# A search among crystals of space group I4/mcm for a given band gap

Among 11 crystals of space group I4/mcm, one with a band gap of 1.1 eV, within 0.2 eV, is sought. Candidates are calculated one at a time with LAK in VASP 6.6.1. The calculations start from structures relaxed earlier with PBEsol.

The candidates and their known mean atomic mass are these:

| candidate | mean atomic mass (u) |
|---|---|
| V5SiB2 | 38.05 |
| LaGaO3 | 51.33 |
| ScAlO3 | 23.99 |
| Ta2B | 124.24 |
| LaAlO3 | 42.78 |
| MnSn2 | 97.45 |
| SrTiO3 | 36.70 |
| Ta2Ni | 140.20 |
| AgAuF4 | 63.47 |
| YAlO3 | 32.78 |
| SrHfO3 | 62.82 |

In crystals of space group I4/mcm, as earlier results show, the band gap mostly falls as the mean atomic mass rises, being smaller where the mean atomic mass is higher, and the choice follows this. The calculation for LaAlO3, taken first, yields 4.3 eV. Since the result is too high, Ta2B is taken next, with its higher mean atomic mass of 124.24 u. It gives 0.0 eV. A linear estimate from the last two results places the target near a mean atomic mass of 103.40 u. The closest remaining candidate is MnSn2 (97.45 u), which gives 0.0 eV. The result is too low, which points to a lower mean atomic mass. The next candidate is therefore AgAuF4, with a mean atomic mass of 63.47 u, and it gives 1.2 eV. With this value inside the tolerance, the search is complete after four runs.